Here's a search for the biaxial strain in the (001) plane at which Mg2ZnO3 (I4/mmm) has a density of 4.528 g/cm³ (tolerance 0.006 g/cm³). All runs are PBE, done in Quantum ESPRESSO. Keep in mind that runs are only possible at -0.75, 0, +0.75 and +1.5 %, so the answer has to be one of those settings.

At 0 %, the first calculation comes out at 4.569 g/cm³. The value so far is too high. Since stretching a crystal usually lowers its density, the next setting to try is +1.5 %, which gave 4.490 g/cm³. From the last two runs, a linear estimate gives about +0.78 %. The next run is at +0.75 %, the closest setting available, and it gives 4.530 g/cm³. That's within the tolerance, so the search is done.

All of the runs mentioned so far are collected here, oldest first:

```
strain (%)  density (g/cm³)
0                     4.569
1.5                   4.490
0.75                  4.530
```